Matching a wanted density within crystals of space group Cm that contain selenium: a computational search

Among 11 crystals of space group Cm that contain selenium, we look for a density of 7.5 g/cm³, allowing 0.1 g/cm³. Candidates are calculated one after another with PBEsol in VASP 6.6.1. We list the known mean atomic mass for each candidate here.

```
candidate      mean atomic mass (u)
Be3Cd3SeS5                    50.29
Ge2Bi2Te3SeS                 117.45
ZnHg3Te2Se2                  135.04
CaMg2CdSe4                    64.62
CaMg2ZnCd2Se6                 71.06
GeSnSe2                       87.32
Ti5Se3S                       56.48
Cd3Hg3Te3SeS2                122.07
Zn4Se3O                       64.30
Zn4Pb4SeS7                    87.11
Cu2HgGeSeS3                   71.93
```

Earlier results for crystals of space group Cm that contain selenium show that those with a higher mean atomic mass mostly have a higher density, which guides our choice among them. The first result, for Zn4Se3O, is 5.5 g/cm³. The value is too low, and Ge2Bi2Te3SeS, having a higher mean atomic mass of 117.45 u, is therefore examined. It gives 6.7 g/cm³. Since the value falls short, we try ZnHg3Te2Se2, whose mean atomic mass is higher at 135.04 u. It gives 7.5 g/cm³. This crystal fits the search, and no further candidates need to be checked.